The question was at which biaxial strain in the (111) plane the mean nearest-neighbour distance of Cu3AsS4 (P-43m) reaches 2.251 Å, within 0.002 Å. It was answered by calculations with PBEsol in VASP. Calculations are restricted to the settings -2, -1, 0, +1 and +2 %, and no others can be run.

First, a run at 0 % was made, giving 2.257 Å.

Because the result so far was too high and stretching a crystal usually moves its atoms apart, -2 % was chosen next. It gave 2.237 Å.

A straight line through the last two results gives about -0.6 % for the target. The nearest available setting is -1 %, which gave 2.247 Å.

No setting was found that meets the tolerance. The target of 2.251 Å lies between the results for the neighbouring settings -1 % and 0 %, but neither is close enough. The closest is -1 %, with 2.247 Å. A straight line between the two results reaches the target at about -0.6 %.